# Search for the biaxial strain in the (001) plane that gives Ga2O3 (C2/m) the wanted band gap

Using CP2K 2026.2 with PBE+D3(BJ), a series of runs for Ga2O3 (C2/m) was made to locate the biaxial strain in the (001) plane that gives a band gap of 1.79 eV to within 0.03 eV. Runs are restricted to 0, +1.5, +3 and +4.5 %.

At 0 %, the initial value is 1.97 eV. At the outermost setting the value already exceeded the target, which leaves settings on one side only. Of these, +1.5 % is run next, with a result of 1.78 eV.

That is close enough to 1.79 eV, and the search concludes after two runs. To obtain 1.79 eV exactly, interpolation between the runs suggests a setting of about +1.42 %.